**A target maximum zone-centre phonon frequency without LO shift among crystals of four elements**

Which of 13 crystals of four elements reaches a maximum zone-centre phonon frequency without LO shift of 371.88 cm⁻¹, within 20.00 cm⁻¹? PET-MAD-S 1.6 calculations in UPET test one candidate at a time.

The table lists the bulk modulus of each candidate, as known from earlier calculations.

| candidate | bulk modulus (GPa) |
|---|---|
| CdCu3SeS3 (Amm2) | 74 |
| Y2ScInN4 (Pmmm) | 171 |
| Si2GeSnC2 (P3m1) | 124 |
| TiNbGeC (R3m) | 145 |
| Mg2SnPCl3 (P4/mmm) | 51 |
| Ti3W2MoSi3 (I4mm) | 160 |
| HfReTe2S2 (Imm2) | 46 |
| Ru2PS2Br (P2_1) | 146 |
| LaYMgOs (F-43m) | 61 |
| GaInAsN (Pm) | 88 |
| TiNbCN (P3m1) | 251 |
| Ti3Al2RuN2 (P3m1) | 143 |
| Zn3CdTe2Se2 (P3m1) | 48 |

Since a higher bulk modulus has mostly meant a higher maximum zone-centre phonon frequency without LO shift for crystals of four elements in earlier results, the next candidate is picked by its bulk modulus.

Ru2PS2Br comes first. Its maximum zone-centre phonon frequency without LO shift is 452.64 cm⁻¹. To come down, the next choice is Si2GeSnC2, whose bulk modulus of 124 GPa is lower. It gives 782.71 cm⁻¹. Against the rule of thumb, Si2GeSnC2 lands further from the target. The bulk modulus alone does not decide the result, and the search continues. To come down, the next choice is HfReTe2S2, whose bulk modulus of 46 GPa is lower. It gives 381.29 cm⁻¹. This is the crystal that was wanted, and the search ends.